W3MoSe4S4 (Pmm2): pressure required for a target volume per atom

Aim: find the pressure at which W3MoSe4S4 (Pmm2) has a volume per atom of 19.00 Å³, within 0.04 Å³. Calculations with rev-vdW-DF2 in VASP. Settings that can be run are limited to 0, 0.5, 1 and 2 GPa.

Run 1, at 0 GPa, gives 19.22 Å³. So far the value is too high. The next run uses 1 GPa, chosen because pressure lowers the volume per atom. It gives 18.81 Å³. A straight line through the last two runs reaches the target at about 0.54 GPa. Nearest available setting 0.5 GPa: 19.00 Å³. That meets the target: at 0.5 GPa, 19.00 Å³, after three runs.

The table gives every run in order of execution.

```json
[
  {"pressure (GPa)": 0, "volume per atom (Å³)": 19.22},
  {"pressure (GPa)": 1, "volume per atom (Å³)": 18.81},
  {"pressure (GPa)": 0.5, "volume per atom (Å³)": 19.00}
]
```